At what biaxial strain in the (0001) plane does the mean nearest-neighbour distance of MgZnO2 (R-3m) come to 2.1559 Å, within 0.0020 Å? Calculations with CHGNet 0.3.0 in the chgnet package provide the answer. Only a fixed set of settings could be run, namely -2.4, -1.2, 0, +1.2 and +2.4 %.

The starting point was 0 %, where the value came out as 2.1350 Å.

The last result was too low, and because stretching a crystal usually moves its atoms apart, the following run used +1.2 %. It returned 2.1465 Å.

According to a linear estimate, the target lies at about +2.2 %. The run at +2.4 %, as close to this as the settings allow, gave 2.1572 Å.

This is within the tolerance, so the search ended there after three runs.